We looked for a crystal with a Fermi velocity of 10.64 ×10⁵ m/s, within 0.30 ×10⁵ m/s, among 8 crystals that contain lithium. Each candidate was calculated in turn with LDA in VASP 6.6.1. The calculations started from structures that had already been relaxed with r2SCAN.

The values of the mean atomic mass, known in advance for each candidate, are collected below.

```
candidate          mean atomic mass (u)
LiAu3 (I4/mmm)                      149
LiMgPdSn (F-43m)                     64
LiCu3 (I4/mmm)                       49
Li2GaAu (F-43m)                      70
LiAg3 (I4/mmm)                       83
LiTiO2 (R3m)                         22
LiSc2Pt (Heusler)                    73
LiMoC2 (R-3m)                        32
```

In choosing among the candidates, use was made of earlier results for crystals that contain lithium: those with a higher mean atomic mass had mostly shown a higher Fermi velocity.

1. For Li2GaAu, the first candidate, the Fermi velocity was 10.27 ×10⁵ m/s.
2. Since the result was too low, the search moved to LiSc2Pt, a crystal with a higher mean atomic mass of 73 u. Its value was 2.30 ×10⁵ m/s.
3. For LiSc2Pt, the value moved away from the target rather than toward it. This showed that the mean atomic mass did not decide everything, and the search was continued. Since the result was too low, the search moved to LiAu3, a crystal with a higher mean atomic mass of 149 u. Its value was 10.96 ×10⁵ m/s.
4. The value lay above the target. The next candidate therefore had a lower mean atomic mass: LiAg3, with 83 u, which gave 10.67 ×10⁵ m/s.

With this, the crystal in question had been found, and the search concluded.